Selection of a crystal with a target Debye temperature from crystals that contain selenium

A Debye temperature of 160 K, within 6 K, is the target of this search among 9 crystals that contain selenium. For each candidate, the Debye temperature is obtained from a separate Stillinger-Weber calculation in LAMMPS.

Known values of the mean atomic mass for the candidates are collected in the table below.

```
candidate          mean atomic mass (u)
Hg3SeS2 (R3)                     124.14
Zn8TeSe3S4 (P3m1)                 63.49
Zn2Cd2SeS3 (Fmm2)                 66.34
Hg4Te3Se (Cm)                    158.02
Hg2SeS (P-4m2)                   128.05
Zn7HgTe7Se (Pm)                  101.90
Zn5Te2Se3 (R3m)                   81.90
Cd8Te6SeS (Pmm2)                 110.99
Hg4TeSeS2 (Cm)                   134.13
```

Among crystals that contain selenium, earlier results show that the Debye temperature is mostly lower where the mean atomic mass is higher. The candidates are chosen with this in mind. For Zn8TeSe3S4, the first candidate, the calculated Debye temperature is 317 K. The last result exceeds the target. A candidate with a higher mean atomic mass is therefore calculated: Hg4TeSeS2 (134.13 u), which yields 170 K. A higher mean atomic mass is sought in the next candidate because the last result lies above the target. This leads to Hg4Te3Se, with 158.02 u, which gives 144 K. The search was ended at this stage. According to the guiding rule and the values computed so far, a mean atomic mass between 134.13 u and 158.02 u would be required. None of the untried candidates has a mean atomic mass in that range. The closest value, 170 K, was obtained for Hg4TeSeS2.